### CrMoN2 (P-3m1): tuning the Fermi velocity through the biaxial strain in the (0001) plane

The question is this. At which biaxial strain in the (0001) plane does the Fermi velocity of CrMoN2 (P-3m1) reach 4.66 ×10⁵ m/s, within 0.02 ×10⁵ m/s? Calculations with PBEsol in VASP will answer it. Calculations are available only at the following settings: -1, 0, +1 and +2 %.

At +2 %, the starting point, the value is 4.24 ×10⁵ m/s. The value from the first run is too low. That run used the outermost setting, so nothing lies further in that direction. We therefore turn to +1 %, and obtain 4.38 ×10⁵ m/s.

A linear estimate from the last two results points to about -1.0 %. We take the closest setting, -1 %, and obtain 4.66 ×10⁵ m/s. That value falls within the tolerance, and the search stops here.